Adjustment of the density of AlInSbAs (P3m1) by variation of biaxial strain in the (10-10) plane

For AlInSbAs (P3m1), the biaxial strain in the (10-10) plane was sought at which the density equals 4.63 g/cm³ to within 0.01 g/cm³, using SevenNet with SevenNet-0. Runs can be carried out at -0.75, 0, +0.75 and +1.5 % and at no other settings.

The first setting tested was -0.75 %, giving 4.73 g/cm³.

As the result is too high and stretching a crystal usually lowers its density, the search was moved accordingly. With 0 %, 4.70 g/cm³ was obtained.

A straight line through the last two runs reaches the target at about +1.75 %. The nearest available setting, +1.5 %, gave 4.63 g/cm³.

The required value of 4.63 g/cm³ is reproduced within the tolerance. No further settings were tried.

All runs described above are listed in the following table in the order in which they were carried out.

\begin{tabular}{lr}
\hline
strain (\%) & density (g/cm³) \\
\hline
-0.75 & 4.73 \\
0 & 4.70 \\
1.5 & 4.63 \\
\hline
\end{tabular}